### Determination of the biaxial strain in the (001) plane that yields a prescribed mean nearest-neighbour distance in CdGeP2 (I-42d)

At which biaxial strain in the (001) plane does the mean nearest-neighbour distance of CdGeP2 (I-42d) come to 2.4123 Å, within 0.0010 Å? This is determined below with r2SCAN in VASP. The settings considered here are restricted to 0, +1.5, +3 and +4.5 %.

The first run, at 0 %, yields 2.3934 Å. It is known that stretching a crystal usually moves its atoms apart. With the current value too low, the calculation was therefore repeated at +3 %, which yielded 2.4123 Å. The target is thus reached within the tolerance, and the search was completed after two runs.